Find the pressure for which the density of GePb4C3 (P-4m2) is 9.2 g/cm³, to within 0.1 g/cm³. The density comes from r2SCAN calculations in VASP. The available settings are 0, 2, 4 and 6 GPa. There are no runs at any other setting.

We start at 0 GPa. That gives 8.9 g/cm³.
Current value: too low. The physics says that pressure raises the density, so the next setting is 4 GPa, and it yields 9.4 g/cm³.
A straight line through the last two runs reaches the target at about 2.4 GPa. The nearest available setting is 2 GPa, which gives 9.2 g/cm³.
This lies within the tolerance of the target, and the search is done.

For reference, the runs just described, in the order they were carried out:

```
pressure (GPa)  density (g/cm³)
0                           8.9
4                           9.4
2                           9.2
```